Calculations with PBE in Quantum ESPRESSO are used, one candidate at a time, to find which of 9 crystals that contain cadmium reaches a mean nearest-neighbour distance of 2.62 Å, allowing 0.03 Å. For each candidate, the table gives the mean atomic mass, which is known in advance.

```
candidate          mean atomic mass (u)
Mg2CdAs2 (P-3m1)                  62.17
ZnCd2Te3 (P3m1)                  112.17
Zn2Cd2SeS3 (P3m1)                 66.34
MgZnCd2Se4 (I-4)                  78.80
Cd3TeSeS (Imm2)                   95.98
LiY3Cd2Pd2 (R-3m)                 88.91
CdRh2Ge2Pb (Cm)                  111.78
CdAl2O4 (spinel)                  32.91
Cd2SiO4 (I4/mmm)                  45.27
```

Earlier results for crystals that contain cadmium show that those with a higher mean atomic mass mostly have a larger mean nearest-neighbour distance, and this guides the choice of candidates.

The crystal CdAl2O4 comes first, and its mean nearest-neighbour distance turns out to be 1.99 Å. As the result is too low, the search moves to a higher mean atomic mass and takes MgZnCd2Se4 (78.80 u), which comes out at 2.55 Å. A straight line through the last two results puts the target at a mean atomic mass of about 84.54 u. Of the candidates left, LiY3Cd2Pd2 comes nearest, at 88.91 u, and gives 2.91 Å. The search ends here without a match. Taken together, the results so far and the rule that guided the search place the mean atomic mass of the wanted crystal between 78.80 u and 88.91 u, yet none of the untried candidates falls in that range. The closest value found was that of MgZnCd2Se4, at 2.55 Å.